Target band gap among crystals that contain zirconium

This page records a search among 12 crystals that contain zirconium for a band gap of 2.25 eV, within 0.10 eV. Each candidate is calculated in turn with vdW-DF-cx in SIESTA 5.4.2. All structures had been relaxed beforehand, with PBE.

The candidates are listed with their known mean atomic mass.

```
candidate,structure,mean atomic mass (u)
ZrSnPb2O6,Pmm2,72.0
Zr2TiO6,P-3m1,36.3
ZrTi3O8,C222,30.2
ZrHfN2,P-6m2,74.4
Ba2ZrTiO6,Pmm2,51.0
Zr3Hf5Si8,C2,86.9
SrZrO3,Imma,45.4
ZrHfCd2O6,I4/m,59.1
Zr4CuHg,P4/mmm,104.8
Zr3Ta3In4,Amm2,127.6
ZrHfPb2O6,R3m,78.0
ZrN,rock salt,52.6
```

Among crystals that contain zirconium, a higher mean atomic mass has mostly been found together with a smaller band gap in earlier results. The choice of the next candidate was guided by this.

A first calculation for Zr3Hf5Si8 yields 0.00 eV. The value lies below the target, and a candidate with a lower mean atomic mass is taken: Zr2TiO6 (36.3 u), which gives 1.91 eV. With the result below the target, ZrTi3O8 is calculated next, as its mean atomic mass of 30.2 u is lower. This yields 2.23 eV. The target of 2.25 eV is met within the tolerance, so this crystal is the one that was looked for.